Which of 9 crystals of the Cu3Au type has a density of 9.91 g/cm³, within 0.30 g/cm³? The density is calculated with SevenNet-0 in SevenNet, one candidate at a time.

For every candidate, the mean atomic mass is already available:

| candidate | mean atomic mass (u) |
|---|---|
| ScIr3 | 155.40 |
| LaPd3 | 114.54 |
| GaCu3 | 65.09 |
| NiPd3 | 94.49 |
| LuAl3 | 63.98 |
| SrCa3 | 51.96 |
| Li3In | 33.91 |
| LiAl3 | 21.97 |
| NiMo3 | 86.64 |

Among crystals of the Cu3Au type, earlier results show that a higher mean atomic mass mostly goes with a higher density. We use this to choose the next candidate.

We start with ScIr3. Its density comes out as 16.74 g/cm³.

The result is too high, so the search moves to a lower mean atomic mass. For NiPd3, with 94.49 u, the value is 10.90 g/cm³.

Drawing a straight line through the last two results gives a mean atomic mass of about 84.16 u. The closest remaining candidate is NiMo3, at 86.64 u, which gives 9.75 g/cm³.

The search among the candidates therefore ends with this crystal, whose result lies within the tolerance.